**Search for a target minimum direct gap among crystals of four elements**

Calculations with r2SCAN in VASP 6.6.1 are used to find, among 10 crystals of four elements, one whose minimum direct gap equals 4.12 eV within 0.20 eV. One candidate is calculated at a time.

Listed below is the mean atomic mass of each candidate, which is known beforehand.

```
candidate	structure	mean atomic mass (u)
Li8TiSnO8	Amm2	19.4
Na6AsPO8	P23	23.2
Sc2AsPO8	I-4m2	27.0
CsPbI2Br	P4/mmm	134.8
Mg2ScNbO6	P4/mmm	28.2
AlGaIn4Sb6	Cm	107.2
HfAl2SnO6	P4/mmm	44.7
KSi2BO6	P2_12_12_1	20.2
Cs2TiI5Br	I4mm	114.2
CdPb4Te4S	R3m	148.4
```

In earlier results for crystals of four elements, the minimum direct gap was mostly smaller when the mean atomic mass was higher. This tendency is used to select among the candidates.

1. For Mg2ScNbO6, the first crystal calculated, the minimum direct gap is 2.42 eV.
2. Since the result is below target, KSi2BO6 is chosen for its lower mean atomic mass of 20.2 u. It gives 6.24 eV.
3. A linear estimate from the last two results places the target near a mean atomic mass of 24.6 u. The closest remaining candidate is Na6AsPO8, at 23.2 u, which yields 4.15 eV.

The search therefore ends with this crystal, having required three runs in total.